Suppose we want a crystal with a density of 6.853 g/cm³, give or take 0.200 g/cm³, among 11 crystals that contain molybdenum. We calculate the density of the candidates one by one with PBE, using GPAW 26.7.0. To guide the search, we can use the mean atomic mass of each candidate, which is already known and given in the table.

| candidate | structure | mean atomic mass (u) |
|---|---|---|
| VMoSi2 | Cmmm | 51 |
| TiCoAuMo | P4mm | 100 |
| TaNbMo2As8 | P1 | 89 |
| TiAl2Mo | P4/mmm | 49 |
| MoSiC2 | P6_3mc | 37 |
| Ti2WMoSi4 | Pm | 61 |
| WMoSi3Ge | P4mm | 73 |
| MnGa2Mo | P2_1/m | 73 |
| MoAs | Pnma | 85 |
| Co6WMo | P-6m2 | 79 |
| TiNbMo2 | Heusler | 83 |

Our choice was guided by earlier results for crystals that contain molybdenum, which show that those with a higher mean atomic mass mostly also have a higher density. First we calculate TiNbMo2, which gives 8.460 g/cm³. That lies above the target, so we move to WMoSi3Ge, which has a lower mean atomic mass of 73 u. The calculation gives 8.581 g/cm³. The result for WMoSi3Ge moved away from the target, against the rule of thumb. So the mean atomic mass is not all that counts, and we continue the search. Since we are above the target, we look for a lower mean atomic mass. For Ti2WMoSi4 it is 61 u, and the result is 6.928 g/cm³. That matches the target of 6.853 g/cm³, and so this crystal is the one sought. The search took three runs in total.